We look for a crystal among 14 crystals of space group Cmmm whose formation energy is -0.5719 eV/atom, to within 0.1000 eV/atom. Each candidate is calculated in turn, using r2SCAN in GPAW. The following table gives the mean atomic mass of all candidates. These values were available before the search.

| candidate | mean atomic mass (u) |
|---|---|
| ZrHfNi8As4 | 74.21 |
| Ta3Nb | 158.94 |
| Zr3HfO8 | 48.35 |
| AlAu | 111.98 |
| SnSiO4 | 35.13 |
| HfSn2Pb3O9 | 78.77 |
| Sr3HfTi2O9 | 45.41 |
| Sr2Cl2O | 52.43 |
| Zn6Te5Se | 92.44 |
| TiAl6W | 49.20 |
| TaW3Si8 | 79.76 |
| Nb4CN3 | 53.21 |
| BaSrHf2O6 | 67.79 |
| Ta2S5 | 74.60 |

Earlier results for crystals of space group Cmmm show that those with a higher mean atomic mass mostly have a higher formation energy. This trend guides the choice of candidates.

We start with Sr2Cl2O. The calculation gives -2.7389 eV/atom. The result falls short of the target. So we choose Zn6Te5Se, whose mean atomic mass is higher at 92.44 u. Its result is -0.2646 eV/atom. From a linear estimate through the last two points, the target lies at a mean atomic mass of about 87.47 u. TaW3Si8, at 79.76 u, comes closest and returns -0.3180 eV/atom. Too high, so we move to a lower mean atomic mass. The candidate is ZrHfNi8As4, at 74.21 u. The calculation yields -0.5335 eV/atom. The tolerance is met by this crystal. The search took four runs in total.